**Finding the biaxial strain in the (0001) plane that brings SnS2 (CdI2 type) to a chosen in-plane stress**

At which biaxial strain in the (0001) plane does the in-plane stress of SnS2 (CdI2 type) reach −1.348 GPa, within 0.100 GPa? Calculations with vdW-DF-cx in SIESTA answer this. Only the settings -1, -0.5, +0.5 and +1 % are available for calculation.

A first calculation at +0.5 % yields 0.682 GPa.

The value so far is too high. Since more stretching needs more tensile stress, the next run moves to −1 %, which gives −1.397 GPa.

That is within the tolerance, so the search stops here.